# Finding the share of Sn replaced by Ge at which SnC (wurtzite) attains a chosen lattice parameter c

I sought the share of Sn replaced by Ge at which the lattice parameter c of SnC (wurtzite) reaches 5.646 Å within 0.030 Å, using LDA calculations in CP2K 2026.2. Calculations can be carried out only at the following settings: 0, 16.7, 50, 83.3 and 100 %.

I began at 0 % and obtained 5.742 Å.

Starting from an extreme setting gave a value that was too high. With every remaining setting on one side, 16.7 % was tried next, and the result was 5.655 Å. This lies within the tolerance around the target of 5.646 Å, so I ended the search after two runs.